# Search for a chosen minimum optical phonon frequency among crystals of three elements

The search looks among 12 crystals of three elements for one with a minimum optical phonon frequency of 92.25 cm⁻¹, within 6.00 cm⁻¹. Each candidate is calculated in turn with PBEsol in VASP.

The table lists the candidates with their bulk modulus. The values come from earlier calculations.

\begin{tabular}{lrr}
\hline
candidate & structure & bulk modulus (GPa) \\
\hline
TiAlC2 & R-3m & 227.1 \\
Cs3RbI4 & Im-3m & 13.0 \\
MgScAu2 & Heusler & 107.9 \\
Li2InRh & F-43m & 80.2 \\
NbSiP & P4/nmm & 182.6 \\
Al5As4P & I-4 & 75.1 \\
AlInSe3 & R-3 & 71.2 \\
HfGeSe & P4/nmm & 123.1 \\
Ta2VC3 & Immm & 330.5 \\
NaNO3 & R-3c & 28.7 \\
VWN2 & Pmm2 & 378.3 \\
AlNiPt & I4mm & 206.9 \\
\hline
\end{tabular}

For crystals of three elements, earlier results link a higher bulk modulus with a higher minimum optical phonon frequency in most cases. The choice of the next candidate followed this rule. The search begins with AlInSe3, which gives 57.79 cm⁻¹. This is too low. A crystal with a higher bulk modulus is next. This is HfGeSe, with a bulk modulus of 123.1 GPa. It gives 88.76 cm⁻¹. The crystal meets the condition. The search took two runs.